## Films with (11-20) faces: screening by ionisation energy

Among 14 films with (11-20) faces, the one with an ionisation energy of 6.386 eV, within 0.040 eV, is sought. Candidates are calculated one after another with HSE06+D3(BJ), using VASP. The crystal structures were relaxed beforehand with PBEsol, a different method from the one used for these values.

Values of band gap from earlier calculations are available for all candidates and are given below.

| candidate | crystal structure | film | band gap (eV) |
|---|---|---|---|
| AlGa3As2P2(11-20) | R3m | 9.8 Å | 1.470 |
| Al2PN(11-20) | P3m1 | 6.9 Å | 2.403 |
| InN(11-20) | wurtzite | 7.1 Å | 1.276 |
| Ga3AlAs4(11-20) | P3m1 | 4.0 Å | 2.538 |
| AlGa2InSb4(11-20) | P3m1 | 6.6 Å | 1.030 |
| GaInSbP(11-20) | R3m | 4.2 Å | 2.107 |
| Al4C3(11-20) | R-3m | 8.3 Å | 1.679 |
| AlTlAsP(11-20) | P3m1 | 10.3 Å | 1.153 |
| Li2Ag2BrCl3(11-20) | R3m | 9.5 Å | 3.760 |
| ZnSe(11-20) | wurtzite | 11.9 Å | 3.052 |
| GaInAsP(11-20) | P3m1 | 8.1 Å | 2.115 |
| AlB2Sb2As(11-20) | P3m1 | 3.8 Å | 1.807 |
| AlGaSbP(11-20) | P3m1 | 6.1 Å | 1.033 |
| HgCdTe2(11-20) | P3m1 | 9.2 Å | 1.888 |

Earlier results for films with (11-20) faces show that a larger band gap mostly goes with a higher ionisation energy. This tendency guided the choice of candidates.

The search begins with Al4C3(11-20), which gives 5.222 eV.

To raise the result, a candidate with a larger band gap is selected: ZnSe(11-20) (3.052 eV), giving 6.382 eV.

Its value lies within the tolerance, and it is thus the crystal sought.